The task is to find which of 13 crystals that contain tin has a band gap of 0.359 eV, within 0.060 eV. We shall calculate the band gap with r2SCAN in GPAW, taking one candidate after another. A separate method, r2SCAN+D3(BJ), was used to relax the crystal structures before these calculations were run. Before we start, here is the mean atomic mass of each candidate, which is known in advance.

| candidate | structure | mean atomic mass (u) |
|---|---|---|
| SnTe2 | R-3m | 124.6 |
| VSn3Se8 | P-3m1 | 86.6 |
| HfSnCl8 | P2 | 58.1 |
| GeSnS4 | I4_1/a | 53.3 |
| SnSeS | Pm | 76.6 |
| TiSnSeS3 | P3m1 | 57.0 |
| HfSnS4 | P-3m1 | 70.9 |
| TiSnSe4 | P-3m1 | 80.4 |
| TaSnSe4 | P-3m1 | 102.6 |
| Ge2Sn2TeSe4S3 | P3m1 | 76.9 |
| Hf2SnS6 | C2/m | 74.2 |
| ZnSn7O8 | Pmm2 | 64.0 |
| ZrSn3Se8 | P-3m1 | 89.9 |

Earlier results for crystals that contain tin show that those with a higher mean atomic mass mostly have a smaller band gap. We use this to guide our choice.

We begin with HfSnCl8, which gives a band gap of 2.930 eV.

Since the value is too high, we look for a higher mean atomic mass. SnTe2 has 124.6 u, and its result is 0.000 eV.

Too low. Following the rule of thumb, we move to a lower mean atomic mass and try ZrSn3Se8 (89.9 u), which gives 0.415 eV.

This lies within the tolerance, so we have found our crystal after three runs.